### Dependence of the change in volume per atom of ZnCdAsCl (R3m) on pressure

The pressure at which ZnCdAsCl (R3m) has a change in volume per atom of -5.3 % (tolerance 0.2 %) is determined from a series of PBEsol calculations with VASP 6.6.1. Calculations are available only at 0.5, 1, 1.5 and 2 GPa.

The first run, at 0.5 GPa, gives -1.6 %. Run 1 was placed at a boundary setting and returned a value above the target. All remaining candidates lie on one side of it. The next run, at 1 GPa, returned -3.0 %.

A straight line through the last two results puts the target near 1.82 GPa. At 2 GPa, the nearest setting available, the value is -5.3 %. The deviation from the target -5.3 % is within the tolerance, so the search stops here.